### Which pressure gives Li2TaSbO6 (R3) the wanted lattice parameter a

The question for Li2TaSbO6 (R3) is which pressure gives a lattice parameter a of 5.08 Å within 0.01 Å. Runs with MACE-MPA-0 in MACE settle it. Only the settings 0, 3, 6, 9 and 12 GPa can be computed, and the search is restricted to them.

At 3 GPa, the first result is 5.16 Å. Setting 9 GPa is tried next and gives 5.08 Å. The choice follows from the last result being too high, since pressure usually shortens the lattice parameters. That meets the target of 5.08 Å within the tolerance. The search ends after two runs.